## BP (zinc blende): finding the biaxial strain in the (001) plane that gives a chosen maximum zone-centre phonon frequency without LO shift

At what biaxial strain in the (001) plane does the maximum zone-centre phonon frequency without LO shift of BP (zinc blende) reach 790.9 cm⁻¹, within 1.0 cm⁻¹? Calculations with PBE in the unnamed plane-wave code answer this question. Runs are possible at 0, +0.75, +1.5 and +2.25 % and at no other setting.

A first calculation at +1.5 % gives 782.6 cm⁻¹.

The result lies below the target. A single run cannot reveal the trend, so the next run is at +0.75 %. The value there is 791.0 cm⁻¹. This lies within the tolerance. The search ends here.